The aim is to find which of 12 crystals of space group C222 has a band gap of 1.7 eV, within 0.2 eV. The band gap is calculated with HSE06 in VASP, one candidate at a time. The geometries of the crystals come from an earlier relaxation with r2SCAN. The table below gives the known mean atomic mass of every candidate.

| candidate | mean atomic mass (u) |
|---|---|
| Zr2HfSiO8 | 43.1 |
| GaInSb2 | 107.0 |
| Y2Sc5InN8 | 39.3 |
| Zr2HfSnO8 | 50.6 |
| HfSn3O8 | 55.2 |
| Zr3HfSe8 | 90.3 |
| CdHgAs2P2 | 87.5 |
| Zr2HfGeO8 | 46.8 |
| Hf2NbMoO8 | 56.2 |
| HfTi3O8 | 37.5 |
| Ti3VO8 | 26.9 |
| AlGaIn4Bi4P2 | 121.2 |

In earlier results for crystals of space group C222, candidates with a higher mean atomic mass have mostly had a smaller band gap. This is used here to narrow the choice. The search starts with HfTi3O8. Its calculated band gap is 3.7 eV. As the result exceeds the target, we turn to a crystal with a higher mean atomic mass, namely HfSn3O8 (55.2 u), which yields 4.2 eV. Against the rule of thumb, HfSn3O8 gave a value further from the target. The mean atomic mass alone does not decide the outcome, and the search goes on. To bring the value down toward the target, we move to a higher mean atomic mass with Zr3HfSe8, whose mean atomic mass is 90.3 u. Its result is 0.6 eV. A straight line through the last two results puts the target at a mean atomic mass of about 79.6 u. Of the crystals left, CdHgAs2P2 comes nearest (87.5 u), and it gives 0.5 eV. The result for CdHgAs2P2 went in the opposite direction to what the rule of thumb suggests, so the mean atomic mass is not the whole story. We go on with the search. As the result falls short of the target, we turn to a crystal with a lower mean atomic mass, namely Hf2NbMoO8 (56.2 u), which yields 1.6 eV. This crystal meets the requirement, and the search is complete after five runs.